Which of 15 crystals of space group P-43m has a density of 6.65 g/cm³, within 0.30 g/cm³? I calculated the density with PET-OMAD-S in UPET 0.3.1, one candidate at a time. The known mean atomic mass of the candidates is as follows.

```
candidate    mean atomic mass (u)
ZnGa3N4                     41.32
In3BSb4                    105.29
K5Na3S4                     32.73
Zn4Se3O                     64.30
Mg3ZnS4                     33.32
SiGe3C4                     36.75
Ge5C3                       49.90
Y3ScPt4Sb4                 131.59
Si3SnC4                     31.38
Ta3NbRu4Sb4                127.26
SiSn3C4                     54.03
Sn3C5                       52.02
Li4Mg4Bi3As                 68.90
B4AsN3                      20.02
Li4AlGa3C4                  26.00
```

I relied on a trend seen in earlier results for crystals of space group P-43m: where the mean atomic mass is higher, the density is mostly higher as well.

The first candidate is ZnGa3N4, and its density comes out as 5.98 g/cm³.

The result lies below the target, so the next candidate was Sn3C5, with a higher mean atomic mass of 52.02 u. Its result is 6.77 g/cm³.

So this is the crystal that the search was meant to find, reached after two runs.